### Choice of a crystal among crystals of space group P4/mmm by formation energy

A formation energy of -0.59 eV/atom, within 0.06 eV/atom, is the target for a search among 8 crystals of space group P4/mmm. The calculations use MACE-MPA-0 in MACE 0.3.16, one candidate after another.

Each candidate's mean nearest-neighbour distance, as found in earlier calculations, appears in the table below.

| candidate | mean nearest-neighbour distance (Å) |
|---|---|
| LiSbS2 | 2.625 |
| TiCoGe2 | 2.571 |
| In3ClO4 | 2.303 |
| Ba2Ca2CdPd3O8 | 2.179 |
| BaSr2Ge3O9 | 2.096 |
| NiCu2Hg | 2.682 |
| TiNbPC | 2.328 |
| V5Mo3 | 2.645 |

For crystals of space group P4/mmm, earlier results link a larger mean nearest-neighbour distance to a higher formation energy in most cases. The choice of the next candidate follows this trend.

1. The search starts with BaSr2Ge3O9, which gives -2.30 eV/atom.
2. Too low, so the search moves to a larger mean nearest-neighbour distance. The choice is TiCoGe2, with 2.571 Å, which gives -0.21 eV/atom.
3. Too high, so the search moves to a smaller mean nearest-neighbour distance. The choice is TiNbPC, with 2.328 Å, which gives -0.55 eV/atom.

The result lies within the tolerance, so this crystal is the one sought. The search took three runs.